Which of 11 crystals of space group Immm has a longitudinal speed of sound of 5.080 km/s, within 0.100 km/s? The longitudinal speed of sound is calculated with SevenNet-l3i5 in SevenNet 0.13.0, one candidate at a time.

The table below lists the mean nearest-neighbour distance of each candidate, taken from earlier calculations.

| candidate | mean nearest-neighbour distance (Å) |
|---|---|
| Ca2Hf4ZnSnO12 | 2.13 |
| Al2GaInTe3Se | 2.85 |
| HfTiV2O8 | 1.96 |
| Zr2NbO6 | 2.20 |
| Ni2Pd | 2.54 |
| Zr2HfCN2 | 2.28 |
| Zr2HfN3 | 2.27 |
| Zr2Hf3N5 | 2.26 |
| Hf3TiO8 | 2.03 |
| RuGe3O8 | 1.92 |
| Zr2VN3 | 2.18 |

The choice is guided by earlier results for crystals of space group Immm: those with a larger mean nearest-neighbour distance mostly have a lower longitudinal speed of sound. The search begins with Al2GaInTe3Se, which gives 3.649 km/s. Since the result is too low, Ni2Pd is chosen for its smaller mean nearest-neighbour distance (2.54 Å). It gives 5.061 km/s. That value lies within the tolerance, and the search among crystals ends here after two runs.